Calculations with MACE-MPA-0 in MACE are performed on one candidate at a time to find which of 11 crystals with the half-Heusler structure has a longitudinal speed of sound of 6.104 km/s, within 0.100 km/s.

Values of the volume per atom are available from earlier calculations for all candidates and are collected in the table below.

\begin{tabular}{lr}
\hline
candidate & volume per atom (Å³) \\
\hline
NbPtSi & 17.8 \\
LuAuSn & 24.4 \\
VRuSi & 15.9 \\
PtRhSi & 15.1 \\
TiNiSi & 14.4 \\
MgAlAu & 20.2 \\
AlGaAu & 19.0 \\
NiMoSi & 14.6 \\
ScPdSb & 21.5 \\
LiInGe & 21.5 \\
LiAlGe & 17.9 \\
\hline
\end{tabular}

Earlier results indicate that, within crystals with the half-Heusler structure, the longitudinal speed of sound mostly falls as the volume per atom rises: those with a larger volume per atom have a lower longitudinal speed of sound. The search was directed on this basis.

The first candidate is TiNiSi, for which a longitudinal speed of sound of 6.767 km/s is obtained. To lower the result, a crystal with a larger volume per atom is selected: PtRhSi (15.1 Å³). Its calculation yields 5.067 km/s. Linear estimation based on the previous two results points to a volume per atom of about 14.7 Å³. Accordingly, NiMoSi, with 14.6 Å³, is calculated next, giving 6.130 km/s. This crystal meets the target within the tolerance and is thus the one being looked for.